## Finding the biaxial strain in the (010) plane that gives Sc2AlGaIn2N6 (Pm) a target strain normal to the plane

This page tracks a search for the biaxial strain in the (010) plane that brings the strain normal to the plane of Sc2AlGaIn2N6 (Pm) to -0.518 % within 0.050 %, with each run done in UPET at the PET-MAD-S 1.6 level. Because runs can only be done at -1, -0.5, +0.5 and +1 %, the question has to be settled at one of these settings.

The first run, at +0.5 %, gives -0.277 %.

Our current value is too high. Physics points the way here: a crystal that is stretched in a plane usually gets thinner across it. Following that, we moved to +1 % and obtained -0.536 %. That is close enough to the target of -0.518 %, and no further runs are needed.